The question is which share of W replaced by Ta gives Re3W4 (I4mm) a distance to the site's neighbours of 2.745 Å, to within 0.002 Å. I answered it with PET-OMat-S calculations in UPET 0.3.1. Runs are only available at 0, 5, 12.5 and 25 %.

Starting at 25 %: 2.792 Å. The value from the first run, at the edge of the available settings, is too high. That leaves one direction only, and 12.5 % gives 2.767 Å. A linear estimate from the last two runs points to about 1.5 %, so I ran the nearest setting, 0 %: 2.745 Å. That is within the tolerance, so the search stops here.

The runs described above, in order:

```json
[
  {"share replaced (%)": 25, "mean distance to neighbours (Å)": 2.792},
  {"share replaced (%)": 12.5, "mean distance to neighbours (Å)": 2.767},
  {"share replaced (%)": 0, "mean distance to neighbours (Å)": 2.745}
]
```